For 13 crystals that contain bromine, the question is which one has a density of 3.180 g/cm³, give or take 0.200 g/cm³. The density of each candidate is calculated in turn with r2SCAN in VASP.

Below, each candidate is shown with its mean atomic mass, which is available in advance.

```
candidate            mean atomic mass (u)
Ca2PBr (P-6m2)                         48
CsMgBr3 (R-3m)                         79
Bi4Se4IBr3 (Pm)                       127
K2BrCl (R-3m)                          48
Bi2Se2IBr (Pmn2_1)                    130
Li3YBr6 (Fm-3m)                        59
Cs2AgSbBr6 (Fm-3m)                     97
Cs2CdPbBrCl5 (Pmmm)                    84
CsPbI2Br (Pmmm)                       135
K2SnBr6 (Fm-3m)                        75
KInBr2 (P-3m1)                         78
Cs2SnBr6 (Fm-3m)                       96
Rb2SnBr6 (Fm-3m)                       85
```

The choice of candidates follows a pattern seen in earlier results for crystals that contain bromine: a higher mean atomic mass mostly comes with a higher density.

First in line is Bi4Se4IBr3, with a density of 6.420 g/cm³. Too high. The search turns to Ca2PBr, whose mean atomic mass of 48 u is lower, and finds 2.498 g/cm³. Following a straight line through the previous two results, a mean atomic mass of about 62 u should hit the target. The candidate nearest to that is Li3YBr6 (59 u), giving 3.113 g/cm³. Here the search is complete. This is the crystal that matches 3.180 g/cm³.